Selecting from crystals that contain thorium by maximum zone-centre phonon frequency without LO shift

We search 12 crystals that contain thorium for a maximum zone-centre phonon frequency without LO shift of 166.81 cm⁻¹ within 10.00 cm⁻¹, calculating each candidate separately with SevenNet-0 in SevenNet 0.13.0.

Earlier calculations supply these values of the volume per atom for the candidates:

```
candidate   structure  volume per atom (Å³)
ThCo2Ge2       P4/nmm                 16.68
ThNi2H2        P6/mmm                 11.43
ThNaCuS3         Cmcm                 22.94
ThOs2Si2       I4/mmm                 17.58
ThSe2            Pnma                 25.75
ThRh3      Cu3Au type                 17.74
ThIr2Si2       P4/nmm                 17.56
ThTe2            Pnma                 31.28
ThAu2          P6/mmm                 22.79
ThNi2Ge2       P4/nmm                 16.92
ThLa        CsCl type                 33.62
ThS2             Pnma                 22.62
```

In earlier results, crystals that contain thorium whose volume per atom is larger mostly show a maximum zone-centre phonon frequency without LO shift that is lower. The choice of candidates relies on this.

We start with ThCo2Ge2, whose maximum zone-centre phonon frequency without LO shift comes out as 225.79 cm⁻¹. Since the value is too high, we move to a larger volume per atom and calculate ThRh3 (17.74 Å³), which yields 164.56 cm⁻¹. This crystal meets the target, and the search ends.